Finding the thickness of a film with (101) faces that gives CuO (P4_2/mmc) a chosen mean nearest-neighbour distance

Using LDA in SIESTA 5.4.2, we vary the thickness of a film with (101) faces for CuO (P4_2/mmc) until its mean nearest-neighbour distance comes to 1.867 Å, within 0.002 Å. The set of possible settings is limited to 7.6, 10.1, 12.6 and 15.1 Å.

The first run, at 7.6 Å, gives 1.842 Å.
An extreme setting was used first, and the result was too low. The remaining candidates all lie on one side of it. Next is 10.1 Å, with a result of 1.859 Å.
The step helped but did not go far enough. At 12.6 Å, further along, the result is 1.868 Å.
The run at 12.6 Å gives 1.868 Å, which meets the target of 1.867 Å. This took three runs.